Which of the 14 films that contain indium has a surface energy within 0.03 J/m² of 0.67 J/m²? I calculated the candidates in turn with PET-MAD-S 1.6+D3(BJ), using UPET.

For each candidate, the mean nearest-neighbour distance from earlier calculations is as follows.

```
candidate         crystal structure    film  mean nearest-neighbour distance (Å)
In2CS(11-20)                   P3m1   3.8 Å                               2.1912
In2S3(0001)                    R-3c  11.6 Å                               2.5529
InAgS2(010)                  Pna2_1  16.3 Å                               2.4627
Al2Ga3InSb6(010)                 Cm   6.6 Å                               2.6517
In3SbAsP(11-20)                P3m1   4.4 Å                               2.5844
AlIn4Sb5(100)                  Imm2   6.9 Å                               2.7498
Al2In2As3P(010)                  Cm  10.3 Å                               2.4421
InP(110)                zinc blende   6.2 Å                               2.5215
AlInSbAs(11-20)                P3m1  13.0 Å                               2.5330
In5As3P2(11-20)                 R3m   6.5 Å                               2.5670
Sc2InN3(110)                 I4/mmm   4.5 Å                               2.1720
In3AsP2(010)                   Imm2   6.4 Å                               2.5476
GaIn5P6(10-10)                 P31m   6.2 Å                               2.4637
AlInO3(10-10)              P6_3/mmc   5.6 Å                               1.8880
```

For films that contain indium, previous results indicate that the mean nearest-neighbour distance and the surface energy tend to move in opposite directions: where the mean nearest-neighbour distance is larger, the surface energy is mostly lower. This informs the order of candidates.

1. For the first candidate, Al2In2As3P(010), the surface energy comes out as 0.85 J/m².
2. That is too high, so the next candidate should have a larger mean nearest-neighbour distance: In3SbAsP(11-20), at 2.5844 Å. It gave 0.56 J/m².
3. A linear estimate from the last two points places the target near a mean nearest-neighbour distance of 2.5304 Å. The closest remaining candidate is AlInSbAs(11-20), at 2.5330 Å, which yielded 0.66 J/m².

This crystal is accordingly the one that was being looked for, and no further candidates need to be examined.